### Selecting from crystals of space group P-4m2 by effective electron mass

Here we search 14 crystals of space group P-4m2 for an effective electron mass of 0.716 mₑ within 0.080 mₑ. We run r2SCAN calculations in VASP, one candidate after the other. The crystal structures were relaxed beforehand with a different method, PBEsol.

Before starting, it helps to look at what is already known. The band gap of each candidate has been calculated before and is given below.

| candidate | band gap (eV) |
|---|---|
| AlInSbP | 0.5 |
| Lu2TaNbSi4O16 | 3.3 |
| YScN2 | 2.2 |
| Li4Ti2SiPbO10 | 2.3 |
| Li4Ti2SiSnO10 | 3.9 |
| TiSiC2 | 0.8 |
| YInN2 | 0.9 |
| Zr2HfGeO8 | 1.5 |
| HfGeO4 | 1.7 |
| MgCdTe2 | 2.1 |
| Cs2Pb2I3Cl3 | 1.9 |
| InBN2 | 1.1 |
| Li4Ti2SiGeO10 | 4.0 |
| CaCdO2 | 1.8 |

Among crystals of space group P-4m2, a larger band gap has mostly gone with a larger effective electron mass in earlier results. This tells us where to look first.

We start with Zr2HfGeO8. Its effective electron mass is 0.377 mₑ.

To bring the result up, we pick a crystal with a larger band gap, namely Cs2Pb2I3Cl3 at 1.9 eV. The calculation gives 0.383 mₑ.

The result is below the target, so the next candidate should have a larger band gap. We take YScN2, whose band gap is 2.2 eV, and get 0.766 mₑ.

This crystal meets the target of 0.716 mₑ within the tolerance, so it is the one we were looking for. The search took three runs.